## Al4AsP3 (Pm): finding the biaxial strain in the (100) plane that gives the wanted strain normal to the plane

Our target is a strain normal to the plane of −1.070 % for Al4AsP3 (Pm), within 0.100 %. We vary the biaxial strain in the (100) plane and calculate each setting with PET-OMAD-S+D3(BJ) in UPET 0.3.1. At present the workflow accepts just the settings -1.5, -0.75, +0.75 and +1.5 %.

At −1.5 %, the first calculation yields 1.199 %. The last run leaves the value too high. It is known that a crystal that is stretched in a plane usually gets thinner across it. Accordingly, the next run takes −0.75 %, giving 0.591 %. Drawing a straight line through the last two results, we expect the target at about +1.30 %. The closest setting we can use is +1.5 %, which gives −1.128 %. This is within the tolerance, so the search ends.